The question was which of 8 crystals of four elements would reach a minimum direct gap of 4.22 eV, to within 0.20 eV. To answer it, the minimum direct gap was calculated for one candidate after another with HSE06, using VASP. The atomic positions and cell shapes came from an earlier relaxation with LDA.

Before the search began, the mean atomic mass of each candidate was known. It is given below.

| candidate | structure | mean atomic mass (u) |
|---|---|---|
| Ba2SrTi3O9 | P4mm | 43.32 |
| Na2H2SO | Pm | 16.01 |
| Cd6Te2SeS3 | P3m1 | 92.07 |
| ZrTiSn2O6 | P4mm | 47.25 |
| LiLaTi2O6 | Pmm2 | 33.76 |
| Ge4Te2SeS | C2/m | 82.09 |
| Na2Au2TeSe | P4mm | 107.75 |
| Sr2ZrSnO6 | P4/mmm | 48.12 |

Earlier results for crystals of four elements showed that those with a higher mean atomic mass mostly had a smaller minimum direct gap, and this was used to guide the choice of candidates.

1. I started with Ba2SrTi3O9, which gave 3.55 eV.
2. Because the result was too low, the search turned to a lower mean atomic mass. LiLaTi2O6, with a mean atomic mass of 33.76 u, gave 3.67 eV.
3. To bring the value up, a candidate with a lower mean atomic mass was needed. The choice was Na2H2SO, at 16.01 u, and its result was 4.76 eV.

The search was stopped because no untried candidate had a mean atomic mass between 16.01 u and 33.76 u, which was the range where the results and the search rule placed the wanted crystal. The nearest value found was 4.76 eV, for Na2H2SO.